Dependence of the density of GaBAs2 (P-4m2) on strain along [110] under uniaxial stress

We sought the strain along [110] under uniaxial stress at which the density of GaBAs2 (P-4m2) reaches 5.357 g/cm³, within 0.006 g/cm³, using PET-MAD-S 1.6 calculations in UPET. Runs can be performed at -3.6, -2.4, -1.2 and 0 %, and at no other setting.

The initial run at 0 % resulted in 5.340 g/cm³. So far the result is too low. It is known that stretching a crystal usually lowers its density. The search therefore moves to −1.2 %. There the value is 5.371 g/cm³. The search ends without a suitable setting. The neighbouring settings −1.2 % and 0 % bracket the target of 5.357 g/cm³. Both results lie outside the tolerance. The nearer result is 5.371 g/cm³, obtained at −1.2 %. Linear interpolation places the target at about −0.7 %.